Searching over the pressure for a wanted lattice parameter a of CdTe (zinc blende)

For CdTe (zinc blende), we want to find the pressure at which the lattice parameter a comes to 6.3583 Å, within 0.0080 Å. We answer this with calculations using PBEsol in VASP 6.6.1. To answer this, we work with a short list of settings: 0, 1, 2, 3 and 4 GPa. No other settings can be used for the runs.

The first run, at 4 GPa, gives 6.3233 Å. At this point the result is too low. Here a basic fact helps us: pressure usually shortens the lattice parameters. Following it, we choose 2 GPa for the next run and obtain 6.3999 Å. The last two runs define a straight line, and that line reaches the target near 3.1 GPa. The closest setting on offer is 3 GPa. It gives 6.3600 Å. This is within the tolerance, so we stop. In total the search needed three runs.

To keep track of the steps, all runs are collected here in the order they were carried out.

```
pressure (GPa)   a (Å)
4               6.3233
2               6.3999
3               6.3600
```